# Setting the band gap of CaLi2SiO4 (P3_121) through the choice of strain along [0001] under uniaxial stress

Task: find the strain along [0001] under uniaxial stress at which CaLi2SiO4 (P3_121) has a band gap of 6.58 eV ± 0.01 eV, using HSE06@PBE in GPAW. Relaxation of the structures had been done earlier, with PBEsol. You can run the calculation at -1.2, 0, +1.2 and +2.4 %, but at no other setting.

Starting point: +1.2 %, giving 6.63 eV.

Since one run cannot tell which way lowers the value, the next run is at 0 %, giving 6.66 eV.

A linear estimate based on the last two runs gives about +3.2 %. The closest setting available is +2.4 %, with 6.58 eV.

That meets the target 6.58 eV within the tolerance. Search complete after three runs.